At which biaxial strain in the (001) plane does the band gap of HfO2 (P4_2/nmc) reach 4.701 eV, within 0.020 eV? This is answered here by calculations with r2SCAN in Quantum ESPRESSO. Structural relaxation was done beforehand, with PBEsol. For reference, the available settings are -1.6, -0.8, 0, +0.8 and +1.6 %, and no others.

We begin at 0 %, which gives 4.779 eV. This is too high. One run does not show which way to go, so a second run is made at +0.8 %. It gives 4.710 eV. This falls within the tolerance, so the search is complete.